Among 13 crystals that contain beryllium, one with a static permittivity of 5.1 within 0.5 is sought. Candidates are calculated one after another using PBE+D3(BJ) in VASP. From earlier calculations, the candidates have the following values of minimum direct gap.

| candidate | structure | minimum direct gap (eV) |
|---|---|---|
| BeSnS2 | Cm | 2.172 |
| BeCl2 | Ibam | 6.810 |
| BeBr2 | Ibam | 5.499 |
| BeBrCl | Pbam | 5.963 |
| Be2PI | P3m1 | 2.830 |
| BeIBr | Ima2 | 4.509 |
| BeSe | zinc blende | 4.503 |
| BeCl2 | CdI2 type | 6.278 |
| BeBrCl | Ima2 | 5.835 |
| Be2AsI | P3m1 | 2.008 |
| Be3CS | P3m1 | 2.118 |
| Be4I5Br3 | P1 | 4.380 |
| BeI2 | Ibam | 3.991 |

The choice of candidates rests on a trend seen in earlier results for crystals that contain beryllium, where a larger minimum direct gap mostly comes with a lower static permittivity.

The first candidate is BeBrCl (Pbam), with a static permittivity of 3.8. This is too low, so a crystal with a smaller minimum direct gap is taken next: BeBrCl (Ima2), whose minimum direct gap is 5.835 eV. It gives 3.8. A result below the target calls for a crystal with a smaller minimum direct gap. The next candidate, BeBr2 (5.499 eV), gives 4.1. A straight line through the last two results places the target at a minimum direct gap of about 4.379 eV. Of the remaining candidates, Be4I5Br3 comes closest (4.380 eV) and gives 4.5. The last two results, taken on a straight line, point to a minimum direct gap of about 2.702 eV. The closest remaining crystal, Be2PI with 2.830 eV, gives 8.9. Joining the two latest results by a straight line gives a minimum direct gap of roughly 4.169 eV for the target. Among those left, BeI2 (3.991 eV) is nearest, and its result is 4.9. With its result inside the tolerance, this crystal is the one sought, and no further candidates are examined.